Question: at which strain along [0001] under uniaxial stress does the volume per atom of PdSe (NiAs type) reach 18.45 Å³, within 0.01 Å³? Calculations with r2SCAN in GPAW are used to find out. Calculations are limited to -1, 0, +1 and +2 %.

Run 1, at 0 %, yields 18.49 Å³.

Stretching a crystal usually gives it more volume. With the value too high, that points to -1 % as the next setting. Result: 18.45 Å³. That is within the tolerance of the target, so the search stops here.